Which of 11 crystals that contain germanium has an effective hole mass of 1.851 mₑ, within 0.070 mₑ? The effective hole mass is calculated for one candidate at a time, with PBE in CP2K 2026.2. All structures were first relaxed with PBEsol, and the calculations were then performed on them. For each candidate, the band gap has already been calculated. These values are collected in the following table.

```json
[
  {"candidate": "ZrTiGePbO6", "structure": "Pmm2", "band gap (eV)": 1.8},
  {"candidate": "HfSiGe4N8", "structure": "C2/m", "band gap (eV)": 1.0},
  {"candidate": "Si4GeSn", "structure": "P-1", "band gap (eV)": 0.5},
  {"candidate": "ZrSi4GeN8", "structure": "Pm", "band gap (eV)": 2.5},
  {"candidate": "Rb3Ge3I6Br2Cl", "structure": "Cm", "band gap (eV)": 0.4},
  {"candidate": "Hf3Ge3N8", "structure": "R3", "band gap (eV)": 1.3},
  {"candidate": "Ca3GeSe4", "structure": "Pm-3m", "band gap (eV)": 0.8},
  {"candidate": "Hf3Si2GeSn2O16", "structure": "Pmm2", "band gap (eV)": 2.1},
  {"candidate": "ScInSiGeO7", "structure": "P1", "band gap (eV)": 3.4},
  {"candidate": "SiGeO4", "structure": "Pmn2_1", "band gap (eV)": 2.8},
  {"candidate": "HfGe3O8", "structure": "Immm", "band gap (eV)": 1.6}
]
```

The choice is guided by earlier results for crystals that contain germanium, which show that those with a larger band gap mostly have a larger effective hole mass.

Starting with ZrSi4GeN8, the effective hole mass is found to be 1.272 mₑ. This is too low, so a crystal with a larger band gap is chosen next: ScInSiGeO7, with a band gap of 3.4 eV. It gives 2.159 mₑ. A linear estimate from the last two results suggests a band gap of about 3.1 eV. The closest remaining candidate is SiGeO4, at 2.8 eV, which yields 1.328 mₑ. The rule guiding the search and the values computed so far both point to a band gap from 2.8 eV to 3.4 eV. Every candidate not yet tried lies outside this interval. The search therefore ends after three runs, with ScInSiGeO7 closest at 2.159 mₑ.